Which of 8 crystals that contain iridium has a net spin moment per atom of 1.043 μB, within 0.040 μB? The net spin moment per atom is calculated for one candidate at a time with PBE in SIESTA. Previous calculations supply the density of states near the Fermi level for all candidates. They are listed below.

| candidate | structure | DOS within 0.2 eV of the Fermi level (states/eV per atom) |
|---|---|---|
| Al2CoIr | P4/mmm | 0.29 |
| CoIr | NiAs type | 1.40 |
| Co2NiIr | Pmmm | 1.51 |
| Ba2LaIrO6 | R-3 | 0.37 |
| Co3Ir | P6_3/mmc | 1.22 |
| Mn2HgIr4Ge | R-3m | 0.58 |
| FeNiPtIr | P2/m | 1.01 |
| TiCoNiIr | Pmmm | 0.87 |

Earlier results for crystals that contain iridium show that those with a higher density of states near the Fermi level mostly have a larger net spin moment per atom. This trend guides the choice of the next candidate. A first calculation for TiCoNiIr gives a net spin moment per atom of 0.279 μB. The next candidate, Co2NiIr, has a higher density of states near the Fermi level of 1.51 states/eV per atom, since the last result was too low. It gives 1.075 μB. This lies within the tolerance. This crystal is the one that was sought.